**Mean nearest-neighbour distance of Lu (hcp) as a function of thickness of a film with (11-20) faces**

At which thickness of a film with (11-20) faces does the mean nearest-neighbour distance of Lu (hcp) reach 3.261 Å, to within 0.004 Å? Calculations with PET-MAD-S 1.6 in UPET 0.3.1 answer this. The choice is restricted to 5.2, 6.9, 8.6 and 10.4 Å.

A first run is made at 6.9 Å. It gives 3.312 Å. Too high. The direction is not yet known, so a second run is made at 10.4 Å. It gives 3.336 Å.

This went the wrong way, so 5.2 Å is tried instead. It gives 3.261 Å. The result is within the tolerance. The search is complete after three runs.

Each run is listed below in the order it was done.

```
thickness (Å)  mean nearest-neighbour distance (Å)
6.9                                          3.312
10.4                                         3.336
5.2                                          3.261
```